Target: a volume per atom of 29.76 Å³ for Sb (R-3m), within 0.01 Å³. The setting varied is strain along [11-20] under uniaxial stress, and each run uses PBEsol in VASP 6.6.1. The available settings are limited to -1, -0.5, 0, +0.5 and +1 %.

The search starts at 0 %, which gives 29.81 Å³. So far the value is too high. It is known that stretching a crystal usually gives it more volume. Accordingly, −1 % is tried next and gives 29.71 Å³.

From the last two runs, a linear estimate places the target at roughly −0.50 %. The run at −0.5 %, the nearest setting, yields 29.76 Å³. The result is close enough to the target, and no further runs are needed.